# Locating a desired value of mean nearest-neighbour distance among crystals of space group Fm-3m

To find which of 13 crystals of space group Fm-3m reaches a mean nearest-neighbour distance of 2.618 Å to within 0.050 Å, candidates were calculated in turn using PET-MAD-S 1.6 as implemented in UPET 0.3.1.

Each candidate's mean atomic mass, which is known in advance, appears in the following table.

| candidate | mean atomic mass (u) |
|---|---|
| Cs2SnPbBr6 | 107.12 |
| ScInAu2F6 | 66.77 |
| Li3Sb | 35.65 |
| KZr2BiO6 | 52.65 |
| Cs2AuAsI6 | 129.91 |
| Rb2SbBr6 | 85.79 |
| Pt7Sn | 185.53 |
| K2HgBiF6 | 60.18 |
| K2GaAuCl6 | 55.76 |
| Rb2SiF6 | 34.78 |
| Cs2AgAsCl6 | 66.13 |
| BaSrIn6 | 114.23 |
| LaB12 | 20.66 |

For crystals of space group Fm-3m, earlier calculations indicate that the mean nearest-neighbour distance is mostly larger where the mean atomic mass is higher. The search made use of this. For Rb2SbBr6, the first crystal calculated, the mean nearest-neighbour distance is 2.931 Å. Too high a value calls for a lower mean atomic mass, so K2GaAuCl6, with 55.76 u, follows and gives 2.652 Å. The target is reached by K2GaAuCl6, whose value is 2.652 Å.